### Determination of the pressure that sets the minimum direct gap of PbTe (rock salt)

Question: at which pressure does the minimum direct gap of PbTe (rock salt) reach 0.512 eV, within 0.010 eV? Calculations with PBEsol in VASP are used to answer it. Runs are possible only at the following settings: 0, 1.5, 3 and 6 GPa.

The search starts at 1.5 GPa, which gives 0.580 eV. This is above the target. One run does not show which direction lowers the value, so a second run is made at 3 GPa. It gives 0.512 eV. With this result inside the tolerance of the target, the search is complete.